For YTlBr4 (Cmmm), the thickness of a film with (010) faces is to be found at which the electron affinity equals 3.58 eV within 0.02 eV. To this end, a series of calculations is performed in Quantum ESPRESSO with PBEsol. Runs were possible at 5.2, 10.5, 15.7 and 20.9 Å only, and the discussion below is confined to these settings.

The first calculation, at 5.2 Å, gives 3.21 eV.

An extreme setting was chosen for the first run, and the result falls short of the target. Consequently the search is confined to one side of the range. The next run, at 10.5 Å, returns 3.58 eV.

This is sufficiently close to the target value of 3.58 eV, and the search ends here.